Goal: find which of 14 crystals that contain barium has a shear modulus of 76 GPa, within 2 GPa. We calculate the shear modulus one candidate at a time with PBEsol in VASP.

Earlier calculations supply the mean nearest-neighbour distance of the candidates. They appear in the following table.

| candidate | structure | mean nearest-neighbour distance (Å) |
|---|---|---|
| BaBrF | P4/nmm | 2.90 |
| Ba2NiMoO6 | Fm-3m | 2.12 |
| Ba2TiO4 | I4/mmm | 2.20 |
| Ba2Bi2Se3O2 | C2/m | 2.49 |
| Ba2CaWO6 | Fm-3m | 2.17 |
| BaAuP | P6_3/mmc | 2.80 |
| BaCu2Se2 | I4/mmm | 2.65 |
| Ba2ZrPdO6 | Fm-3m | 2.18 |
| Ba3Al3SiGe2H3 | R3 | 2.15 |
| Ba2Mg4SbAs3 | Cm | 2.83 |
| BaSnO2 | P2_1/c | 2.23 |
| Ba2CuIO2 | R-3m | 2.35 |
| CsBa3 | Fm-3m | 4.38 |
| Ba2PbAs2 | Cmc2_1 | 2.99 |

Among crystals that contain barium, a larger mean nearest-neighbour distance mostly goes with a lower shear modulus, according to earlier results. The search uses this to pick candidates.

First candidate: CsBa3. Its shear modulus comes out at 3 GPa.

Below target, so a smaller mean nearest-neighbour distance is next: BaAuP (2.80 Å) gives 37 GPa.

We need a higher value and turn to Ba2NiMoO6, with a smaller mean nearest-neighbour distance of 2.12 Å. It returns 75 GPa.

This is the crystal we want, and the search ends.